Screening crystals of space group P4/mmm by formation energy

The goal here is to find, among 12 crystals of space group P4/mmm, one with a formation energy of -1.85 eV/atom, within 0.08 eV/atom. Candidates were calculated one after another with PBE in VASP 6.6.1. For reference, here is the mean nearest-neighbour distance of every candidate, taken from previous calculations.

\begin{tabular}{lr}
\hline
candidate & mean nearest-neighbour distance (Å) \\
\hline
CsYV2O6 & 2.09 \\
La2ScGaO6 & 2.13 \\
YPbPSe & 2.96 \\
TiAl & 2.82 \\
NaLaBiI & 3.29 \\
MgGa6Pd & 2.64 \\
LuNbPb2O6 & 2.20 \\
TiSiPb2O6 & 2.04 \\
K2HgSnCl6 & 2.89 \\
InTlSeS & 2.93 \\
Cs4RbBr2Cl3 & 3.65 \\
HfSiGe2O6 & 2.01 \\
\hline
\end{tabular}

Earlier results for crystals of space group P4/mmm show that those with a larger mean nearest-neighbour distance mostly have a higher formation energy. This guides the choice of the next candidate.

1. Starting with NaLaBiI, the calculated formation energy is -1.09 eV/atom.
2. Too high, so we looked for a smaller mean nearest-neighbour distance. The choice is TiAl, whose mean nearest-neighbour distance is 2.82 Å, and the result is -0.41 eV/atom.
3. The result for TiAl moved away from the target, against the rule of thumb, so the mean nearest-neighbour distance is not all that matters. The search continues. Since the value is too high, the next candidate should have a smaller mean nearest-neighbour distance. That is HfSiGe2O6, at 2.01 Å, and it yields -1.90 eV/atom.

This crystal is the one we were looking for, so the search stops here.